SevenNet-l3i5 calculations in SevenNet 0.13.0 are used to find the biaxial strain in the (10-10) plane at which Ga3InCu4O8 (P-3m1) has a mean nearest-neighbour distance of 1.921 Å, to within 0.002 Å. The available settings are -2, -1, 0, +1 and +2 %, and no runs can be made at other values.

Initial setting -2 % gives 1.883 Å.

The value so far is too low. Since stretching a crystal usually moves its atoms apart, the next setting is -1 %, which gives 1.897 Å.

From a linear estimate, the target lies at about +0.7 %. Running the nearest setting, +1 %: 1.921 Å.

That is near enough to 1.921 Å, so the search ends after three runs.